Screening crystals of space group P3m1 for a set Fermi velocity

Using PBE in FLEUR, we calculate the Fermi velocity of 14 crystals of space group P3m1, one at a time, until we find one at 8.77 ×10⁵ m/s within 0.20 ×10⁵ m/s. For the geometry, we relied on structures that had already been relaxed with PBEsol.

The mean atomic mass of the candidates is already available and is listed here.

```
candidate,mean atomic mass (u)
ZrWN,96.36
Mn2PI,66.94
GaInAsN,68.37
CoCuPt,105.85
Co2NiRu,69.41
AgAuPdSn,132.49
TiWN,81.90
InAuPtSn,156.40
Co2NiPt,92.91
HfWN,125.45
FeNiPt,103.21
YAgTeO,85.09
WMoSiC,79.97
TiSnS,66.21
```

When choosing among crystals of space group P3m1, it helps that a higher mean atomic mass has mostly gone with a higher Fermi velocity in earlier results for such crystals. We let this guide the search. The search opens with TiWN, whose calculated Fermi velocity is 5.41 ×10⁵ m/s. The result is below the target. We therefore move to a higher mean atomic mass and try HfWN (125.45 u), which gives 6.44 ×10⁵ m/s. Too low. The next candidate should have a higher mean atomic mass, so we pick InAuPtSn, with 156.40 u, and get 8.85 ×10⁵ m/s. With that, this crystal meets the target of 8.77 ×10⁵ m/s, and no further candidates need checking.